The aim is to locate the biaxial strain in the (0001) plane for which the band gap of SnBi4Te7 (P-3m1) comes to 0.154 eV within 0.006 eV, using LDA in CP2K. Runs are only possible at -1.5, -0.75, 0, +0.75 and +1.5 %, so the answer has to come from one of those settings.

At -0.75 %, the first result is 0.237 eV.

That is higher than wanted. To find out in which direction to move, a second run was done at 0 %, with the result 0.206 eV.

A straight line through the last two runs reaches the target at about +1.26 %. The nearest available setting is +1.5 %, which gives 0.152 eV.

With 0.152 eV at +1.5 %, the target of 0.154 eV is reached within tolerance, which took three runs.